At which strain along [010] under uniaxial stress does the uniaxial stress of PtIrSiGe (Pmn2_1) reach 0.313 GPa, within 0.100 GPa? This question is answered by calculations with CHGNet 0.3.0 in the chgnet package. Each run must use one of the following settings: -2, -1, +1 and +2 %.

Starting at +2 %, the value comes out as 0.823 GPa.

It is known that more stretching needs more tensile stress. With the present value too high, the search therefore continues with −1 %, and the result is −0.683 GPa.

From the last two runs, a linear estimate gives about +1.0 %. The next run is made at +1 %, the setting closest to it, with the result 0.249 GPa.

With this value the target of 0.313 GPa is met within the tolerance, and the search is finished.